The aim is to find the share of Si replaced by Ga that brings the density of states near the Fermi level of TiSi2 (Fddd) to 0.513 states/eV per atom, within 0.008 states/eV per atom. This is done by a sequence of calculations with PBEsol in GPAW 26.7.0. The settings open to calculation are restricted to 0, 4.17, 6.25 and 25 %.

At 4.17 %, the first run yields 0.382 states/eV per atom. Because the value is too low and the direction of the required change is not yet known, a second calculation is performed at 0 %. The result is 0.351 states/eV per atom. A straight line drawn through the last two points meets the target at about 21.8 %. The next run is carried out at the nearest available setting, 25 %, with the result 0.517 states/eV per atom. This is within the tolerance, and the search ends.